# Searching crystals that contain thallium for a chosen minimum direct gap

Among 9 crystals that contain thallium, we search for one with a minimum direct gap of 4.79 eV, within 0.10 eV, calculating each candidate in turn with HSE06 in VASP 6.6.1. Before these calculations, PBE relaxes the crystal structures.

The search can draw on the mean atomic mass, known for all candidates and listed below.

| candidate | structure | mean atomic mass (u) |
|---|---|---|
| CsTlF3 | Fm-3m | 79 |
| AlTlCl4 | I4/mcm | 62 |
| TlPbI3 | cubic perovskite | 158 |
| YTlS2 | R-3m | 89 |
| TlBr | CsCl type | 142 |
| Tl2SnAs2S6 | P-3 | 79 |
| AlTlF4 | I4/mcm | 51 |
| Tl2SnPbICl5 | Pmmm | 104 |
| CsTlBr3 | Fm-3m | 115 |

Earlier results for crystals that contain thallium show that those with a higher mean atomic mass mostly have a smaller minimum direct gap. This trend guides the choice of candidates. First up is TlBr, yielding 2.74 eV. Since the value lies below the target, we choose YTlS2 for its lower mean atomic mass, 89 u. Its result is 3.29 eV. Too low. We turn to AlTlCl4, whose mean atomic mass is lower at 62 u, and obtain 4.80 eV. This is the crystal the search is after, found after three runs.